### Identifying a crystal with a required work function among films with (0001) faces

Which of 9 films with (0001) faces has a work function of 4.9 eV within 0.1 eV? To answer this, candidates were calculated one after another using PBEsol as implemented in the unnamed plane-wave code.

The mean nearest-neighbour distance of each candidate, as known from earlier calculations, is listed in the table below.

```
candidate             crystal structure                     film  mean nearest-neighbour distance (Å)
Ti3Mn3Sn2(0001)                       –   8 Å, Ti at the surface                                 2.53
AgRu(0001)                            –   9 Å, Ag at the surface                                 2.61
Ti20Al9Si6(0001)                      –  11 Å, Si at the surface                                 2.64
Co(0001)                            hcp                   17.9 Å                                 2.41
HfSn2(0001)                      P6_222                   10.1 Å                                 2.93
Ba3Sr2Mo15Te15(0001)                  –  11 Å, Sr at the surface                                 2.78
Zr4HfSe10(0001)                    R-3m                   15.0 Å                                 2.67
BaMo3Te3(0001)                        –  11 Å, Ba at the surface                                 2.79
Cu(0001)                            hcp                    6.2 Å                                 2.50
```

Previous results for films with (0001) faces show a general tendency for the work function to be smaller when the mean nearest-neighbour distance is larger, and candidates were chosen with this in mind. For AgRu(0001), taken first, the result is 4.6 eV. Since the result is too low, a candidate with a smaller mean nearest-neighbour distance was selected, namely Ti3Mn3Sn2(0001) (2.53 Å), which gives 4.4 eV. For Ti3Mn3Sn2(0001), the value departs from the target instead of approaching it. The mean nearest-neighbour distance alone therefore does not account for the trend. As the result falls short of the target, we turned to Co(0001), whose mean nearest-neighbour distance is smaller (2.41 Å). The calculated value is 5.2 eV. Joining the last two points by a straight line suggests a mean nearest-neighbour distance of roughly 2.46 Å. We therefore calculated Cu(0001) (2.50 Å), the closest of those left, obtaining 4.9 eV. This is the crystal sought, identified after four runs.